Matching a desired band gap within crystals that contain oxygen

Among 11 crystals that contain oxygen, we look for one with a band gap of 6.4 eV within 0.2 eV. The band gap is calculated for one candidate at a time with LDA in the unnamed code. The mean atomic mass is available for all candidates and appears in the following table.

```json
[
  {"candidate": "PbO2 (I-42d)", "mean atomic mass (u)": 80},
  {"candidate": "La2O3 (Ia-3)", "mean atomic mass (u)": 65},
  {"candidate": "SiO2 (Imma)", "mean atomic mass (u)": 20},
  {"candidate": "CaO (rock salt)", "mean atomic mass (u)": 28},
  {"candidate": "ScHO2 (R-3m)", "mean atomic mass (u)": 19},
  {"candidate": "Sr2TaNO3 (Immm)", "mean atomic mass (u)": 60},
  {"candidate": "BaO (CsCl type)", "mean atomic mass (u)": 77},
  {"candidate": "BHO2 (P2_1/c)", "mean atomic mass (u)": 11},
  {"candidate": "MgO (P6_3mc)", "mean atomic mass (u)": 20},
  {"candidate": "SrLaAlO4 (I4mm)", "mean atomic mass (u)": 45},
  {"candidate": "GaIn15O24 (R-3)", "mean atomic mass (u)": 54}
]
```

Among crystals that contain oxygen, a higher mean atomic mass mostly goes with a smaller band gap. This is known from earlier results. We use it to choose the next candidate. For SiO2, the first candidate, the band gap is 5.4 eV. The value lies below the target. The next choice is BHO2, with a lower mean atomic mass of 11 u. It gives 6.5 eV. This crystal meets the target within the tolerance. The search is complete.